Screening crystals of space group I-4m2 for a given c-axis Drude plasma energy

This section describes a search among 12 crystals of space group I-4m2 for a c-axis Drude plasma energy of 7.593 eV, within a tolerance of 0.200 eV. Each candidate was calculated in turn with r2SCAN as implemented in the unnamed plane-wave code.

The following table lists the Fermi velocity of each candidate, taken from earlier calculations.

| candidate | mean Fermi velocity (×10⁵ m/s) |
|---|---|
| AlCu2Pt | 8.32 |
| AlCuAg2 | 10.74 |
| Cu2AgIr | 2.85 |
| InNiAu2 | 7.05 |
| TaAl2Ru | 4.78 |
| NbAl2Ru | 4.12 |
| TiNbAl2 | 3.55 |
| TiAl2Ag | 4.12 |
| TiGa2Ag | 4.50 |
| AlCuRu2 | 2.73 |
| InAgAu2 | 11.54 |
| TiAl2Ir | 4.79 |

The choice is guided by earlier results for crystals of space group I-4m2: those with a higher Fermi velocity mostly also have a higher c-axis Drude plasma energy. Starting with TiAl2Ir, we obtain a c-axis Drude plasma energy of 6.166 eV. This is too low, so the next candidate should have a higher Fermi velocity. We chose InNiAu2, with a Fermi velocity of 7.05 ×10⁵ m/s, which gives 7.639 eV. The search is complete: this is the crystal being looked for.